Which of 11 crystals of space group Pmmm had a mean nearest-neighbour distance of 2.49 Å, within 0.03 Å? To find out, we calculated the mean nearest-neighbour distance of one candidate at a time, using PET-OMat-S in UPET 0.3.1. For every candidate, the mean atomic mass was known in advance. It is given in the table below.

```
candidate    mean atomic mass (u)
TiSiO4                       23.3
MnFe2Co3Ni2                  57.6
Y3Sc4GaN8                    39.3
CuAuPd4Sn2                  115.5
Ta2ZnPb                     158.6
Zr2NbMoB8                    38.1
Fe3CoNi5Pt3                  92.1
Cu5Pt                        85.5
Ta3VSi4                      88.3
Cu3Pt                        96.4
Be3BiN                       50.0
```

Our choice was guided by earlier results for crystals of space group Pmmm. In those, a higher mean atomic mass had mostly come with a larger mean nearest-neighbour distance.

Our first calculation was for Fe3CoNi5Pt3, which gave 2.53 Å.

We were above the target. Following the rule of thumb, we tried Ta3VSi4, whose mean atomic mass of 88.3 u is lower. The result was 2.57 Å.

Against the rule of thumb, Ta3VSi4 took us further from the target. This showed that the mean atomic mass alone did not decide the result, and the search went on. Since the value was too high, the next candidate needed a lower mean atomic mass. We took Cu5Pt (85.5 u), which gave 2.55 Å.

The last value was too high, so we looked for a lower mean atomic mass. With 57.6 u, MnFe2Co3Ni2 fit, and it gave 2.48 Å.

That was close enough, and we had found the crystal we were after.